Target: a volume per atom of 11.87 Å³ for ScInO3 (R32), within 0.03 Å³. The setting varied is pressure, and each run is carried out with PBEsol in GPAW 26.7.0. No intermediate settings are available, as runs are limited to 0, 2, 4, 6 and 8 GPa.

Starting at 0 GPa gives a value of 12.15 Å³.

Because pressure lowers the volume per atom and the current value is too high, the workflow selects 4 GPa as the next setting. It returns 11.89 Å³.

The result is close enough to 11.87 Å³, and the search stops here after two runs.